# Which of the crystals of space group I4/mmm has the wanted density

The task is to find, among 8 crystals of space group I4/mmm, one whose density is 5.372 g/cm³ within 0.050 g/cm³. The density comes from PBEsol calculations in VASP, run for one candidate at a time. The mean atomic mass is already known for every candidate and is listed below.

<table>
<tr><th>candidate</th><th>mean atomic mass (u)</th></tr>
<tr><td>Cs2PdI6</td><td>126.0</td></tr>
<tr><td>Ti3Ag</td><td>62.9</td></tr>
<tr><td>LuOs2Si2</td><td>122.3</td></tr>
<tr><td>Sr3V2Br2O5</td><td>50.4</td></tr>
<tr><td>LaMn4Al8</td><td>44.2</td></tr>
<tr><td>Cu4Cl2O</td><td>48.7</td></tr>
<tr><td>Ba2HfSe4</td><td>109.9</td></tr>
<tr><td>Sr3Co2Br2O5</td><td>51.7</td></tr>
</table>

The choice follows a trend seen in earlier results for crystals of space group I4/mmm: those with a higher mean atomic mass mostly have a higher density as well.

First up is LuOs2Si2. Its density comes out at 12.608 g/cm³. The result is above the target, so I moved to a crystal with a lower mean atomic mass, namely LaMn4Al8 at 44.2 u. It gives 4.756 g/cm³. Linearly, the last two results point to a mean atomic mass near 50.3 u. The next candidate is Sr3V2Br2O5, whose mean atomic mass of 50.4 u is nearest, and it gives 5.114 g/cm³. Drawing a straight line through the last two results gives a mean atomic mass of roughly 54.9 u. The closest remaining match is Sr3Co2Br2O5 at 51.7 u, with a result of 5.364 g/cm³. This is close enough to 5.372 g/cm³, and the search ends here after four runs.